Which of 10 crystals that contain aluminium had an effective electron mass of 0.38 mₑ, within 0.01 mₑ? To find out, we calculated the effective electron mass of one candidate at a time, using PBEsol in the unnamed plane-wave code.

We began by looking up the band gap of each candidate, which earlier calculations had already provided. These values are collected here.

| candidate | band gap (eV) |
|---|---|
| Al2SnO5 (Cmcm) | 3.27 |
| LiAl5O8 (Pmna) | 4.94 |
| Al3CuAs2Se2 (P-4m2) | 0.92 |
| AlGa4SbAs3P (Cm) | 0.48 |
| Al5Ga3As4P4 (Cm) | 0.38 |
| Al2In2SbAsP2 (Pmm2) | 0.67 |
| MnAl2O4 (spinel) | 2.30 |
| Al3GaInBP6 (Cm) | 0.42 |
| Na2Al2SeS3 (C2) | 3.23 |
| ScAlGa4In2O12 (P1) | 2.16 |

Our choice was guided by earlier results for crystals that contain aluminium. In those, a larger band gap had mostly come with a larger effective electron mass. The search started with Al3GaInBP6. The calculation gave 0.27 mₑ. We were below the target. Following the rule of thumb, we tried MnAl2O4, whose band gap of 2.30 eV is larger. The result was 0.37 mₑ. Its result fell within the tolerance of the target, and we ended the search after two runs.